From a set of 10 crystals that contain aluminium, a crystal with an effective hole mass of 1.857 mₑ is sought, with a tolerance of 0.060 mₑ. The effective hole mass is computed for one candidate at a time using PBE in GPAW. Earlier calculations provide the minimum direct gap for every candidate, as summarised in the following table.

| candidate | structure | minimum direct gap (eV) |
|---|---|---|
| AlBiO3 | R3c | 3.1 |
| Al3GaB2As6 | Cm | 0.4 |
| Al2Cu2Se3S | C2 | 1.0 |
| Al8Sb3As5 | Cm | 0.7 |
| Al2In3BN6 | Cm | 1.0 |
| Al4As3P | P3m1 | 1.7 |
| NbAlO4 | Cmmm | 1.5 |
| Al2GaSb2As | Pm | 0.4 |
| Al4GaAs5 | Imm2 | 1.4 |
| Al4SbAs2P | P3m1 | 0.5 |

Among crystals that contain aluminium, a larger minimum direct gap has mostly been found together with a larger effective hole mass in earlier results, and the search is directed accordingly. The search begins with Al2Cu2Se3S. Its effective hole mass is calculated to be 0.431 mₑ. Since the result falls short of the target, the next candidate should have a larger minimum direct gap. AlBiO3, at 3.1 eV, is selected and yields 1.878 mₑ. The value agrees with the target of 1.857 mₑ within the tolerance, so this crystal is the one being looked for.